Searching among crystals of three elements for a chosen mean nearest-neighbour distance

Suppose we need a crystal with a mean nearest-neighbour distance of 1.8326 Å, within 0.0300 Å, from a set of 12 crystals of three elements. Calculations with LDA in the unnamed code are done for one candidate after another. Below we list the mean atomic mass of all candidates, which is already known.

```
candidate  structure  mean atomic mass (u)
SiGe9Sn2          Cm                  76.6
GaAlSb2           Cm                  85.1
TaPbS2      P6_3/mmc                 113.1
In2AsP          P3m1                  83.9
CuRhF8          Imm2                  31.8
PrMg2Cu9    P6_3/mmc                  63.5
Nb4CN3         P-3m1                  53.2
ScTaO4            Pc                  48.3
Fe3CoNi8        P2/m                  58.0
TiZnO3           R-3                  32.2
HfSi5N8          I-4                  30.8
Al3InN4         Pmmm                  31.5
```

For crystals of three elements, a higher mean atomic mass mostly goes with a larger mean nearest-neighbour distance, as earlier results show. We use this to choose among the candidates.

A first calculation for TiZnO3 yields a mean nearest-neighbour distance of 1.8832 Å. Being above the target, this points to a lower mean atomic mass, so we try HfSi5N8 at 30.8 u. It yields 1.7459 Å. Being below the target, this points to a higher mean atomic mass, so we try CuRhF8 at 31.8 u. It yields 1.7995 Å. A search of this kind can end without a result, and this one did. The rule that steered the search, together with the values already obtained, places the wanted mean atomic mass between 31.8 u and 32.2 u. None of the remaining candidates lies in that interval, and the closest result, 1.7995 Å, belonged to CuRhF8.